# Phonon-limited resistivity at 300 K across crystals of space group I-4m2: finding a match to the target

The question is which of 11 crystals of space group I-4m2 has a phonon-limited resistivity at 300 K of 11.4 μΩ cm, within 1.0 μΩ cm. The phonon-limited resistivity at 300 K is calculated for one candidate at a time with PBEsol in the unnamed code. From earlier calculations, the Drude plasma energy of each candidate is already known:

| candidate | Drude plasma energy (eV) |
|---|---|
| InAu2Pd | 7.151 |
| VMoC | 3.716 |
| TiAl2Ir | 4.312 |
| InAgAu2 | 7.516 |
| BaMgGa3 | 3.979 |
| Cu2AgIr | 3.035 |
| PdPtGe | 6.776 |
| TiCuAgRu | 2.720 |
| HfPdRuSi2 | 4.922 |
| TiGa2Ag | 4.846 |
| ZrPtRuSi2 | 4.947 |

In earlier results for crystals of space group I-4m2, those with a higher Drude plasma energy have mostly had a lower phonon-limited resistivity at 300 K, and this guides the choice here. First up is Cu2AgIr, with a result of 28.1 μΩ cm. The result is too high, so a crystal whose Drude plasma energy is higher comes next. That is ZrPtRuSi2 (4.947 eV), which gives 19.7 μΩ cm. The last two results, joined by a straight line, suggest a Drude plasma energy of about 6.836 eV. That makes PdPtGe the next choice, with 6.776 eV, and it returns 6.1 μΩ cm. Going by the results so far and the rule that guided the search, the crystal we want should have a Drude plasma energy somewhere between 4.947 eV and 6.776 eV, but none of the candidates still untried falls in that range. The closest result came from PdPtGe, at 6.1 μΩ cm, so this is where the search ends after three runs.